## Looking for a target bulk modulus among crystals that contain arsenic

Here's the question. We have 10 crystals that contain arsenic. Which one has a bulk modulus of 31.7 GPa, within 2.0 GPa? We calculate the bulk modulus with PBE+D3(BJ) in the unnamed plane-wave code, one candidate at a time.

Each candidate has a known formation energy from earlier calculations. They are listed below.

```
candidate,structure,formation energy (eV/atom)
SiGe5AsP5,Cm,-0.036
As2Se3,C2/m,-0.127
LiAsI4,C2/m,-0.837
LiAsF4,C2/m,-2.199
GaBAsN,P-6m2,0.176
Si3As4,P-43m,-0.007
Cd2AsI,P3m1,-0.276
Cd2AsCl,R3m,-0.341
As4S3O3,C2,-0.621
AgBiAsI,R3m,-0.171
```

Earlier results on crystals that contain arsenic tell us something. Formation energies and bulk moduli mostly rise together there. A higher formation energy points to a higher bulk modulus. That guides the search. We start with AgBiAsI. Its bulk modulus comes out at 45.8 GPa. Too high. So next we want a lower formation energy. That's As4S3O3, at −0.621 eV/atom. It gives 18.1 GPa. Draw a straight line through the last two results. Target at a formation energy of about −0.400 eV/atom. So we take Cd2AsCl, whose formation energy is −0.341 eV/atom. That gives 30.5 GPa. This crystal fits. The search ends here.